The aim is to find the strain along [0001] under uniaxial stress at which Al3GaS6 (R3) has a minimum direct gap of 2.03 eV, to within 0.01 eV. The runs use PBE in the unnamed plane-wave code. The settings available for the runs are 0, +0.75, +1.5 and +2.25 %, and no others.

The search opens with a run at 0 %, which gives 2.07 eV. The value from the first run, made at the extreme setting, is too high. With only one direction left, we take +1.5 % next. The result is 1.93 eV. From the last two runs, a linear estimate points to +0.43 %. Rounding to the nearest available setting, we run at +0.75 % and obtain 2.00 eV. Between the neighbouring settings 0 % and +0.75 % lies the target of 2.03 eV, and neither result is within the tolerance. The nearest is +0.75 %, at 2.00 eV. Linear interpolation between the two results places the target at roughly +0.43 %.